We search 10 crystals that contain vanadium for a formation energy of -2.236 eV/atom within 0.090 eV/atom, calculating each candidate separately with r2SCAN in GPAW 26.7.0. The table below lists the mean atomic mass of each candidate, which is already known.

```
candidate     structure  mean atomic mass (u)
HfTiVN3           P-3m1                 53.22
VZnF5              C2/c                 30.19
CaVAsO6              Cm                 29.10
NbVN2              Pmm2                 42.97
VCo3         Cu3Au type                 56.94
VWSi4          I4_1/amd                 57.85
NbVCN              Pmm2                 42.47
HfTa2NbV2C4          Pc                 78.32
VMoGe4           Pmc2_1                 72.90
Ti2VCrC4           C2/m                 30.84
```

The search draws on a trend from earlier results: crystals that contain vanadium with a higher mean atomic mass mostly have a higher formation energy.

1. The first candidate is NbVCN, with a formation energy of -0.830 eV/atom.
2. Since the value is too high, we move to a lower mean atomic mass and calculate CaVAsO6 (29.10 u), which yields -2.262 eV/atom.

With this result inside the tolerance, the search is complete.